At which biaxial strain in the (010) plane does the band gap of ScAlN2 (C2/m) come to 0.797 eV, within 0.002 eV? We answer this with PBE runs in VASP. The setup allows runs at -1.6, -0.8, 0, +0.8 and +1.6 % and at no other settings.

We start at −0.8 % and get 0.755 eV. That is too low, and one run does not show which way to go. A second run at +0.8 % gives 0.792 eV. Right direction, too short a step. The next run at +1.6 % gives 0.798 eV. This is within the tolerance, so the search stops here. We interpolate between runs and find that exactly 0.797 eV corresponds to about +1.467 %.